This run series determines the strain along [0001] under uniaxial stress at which the minimum direct gap of GaIn3P4 (R3m) reaches 0.390 eV, within 0.020 eV. Each run is a PBEsol calculation in VASP 6.6.1. Runs are possible only at the following settings: -1.5, 0, +1.5 and +3 %.

The first run is at 0 %. It gives 0.489 eV.

The first value exceeds the target. To find the direction, a second run is made at -1.5 %. Its result is 0.530 eV.

The last two results define a straight line. This line meets the target at about +3.6 %. The next run uses the nearest setting, +3 %, and gives 0.342 eV.

A linear estimate from the last two runs puts the target near +1.9 %. The closest setting that can be used is +1.5 %. It gives 0.427 eV.

The target of 0.390 eV lies between the results for +1.5 % and +3 %. These two settings are neighbours in the available range. Neither result is within the tolerance. The closest is +1.5 %, with 0.427 eV. A straight line between the two results reaches the target at about +2.2 %.

The runs described above are listed below in chronological order.

<table>
<tr><th>strain (%)</th><th>minimum direct gap (eV)</th></tr>
<tr><td>0</td><td>0.489</td></tr>
<tr><td>-1.5</td><td>0.530</td></tr>
<tr><td>3</td><td>0.342</td></tr>
<tr><td>1.5</td><td>0.427</td></tr>
</table>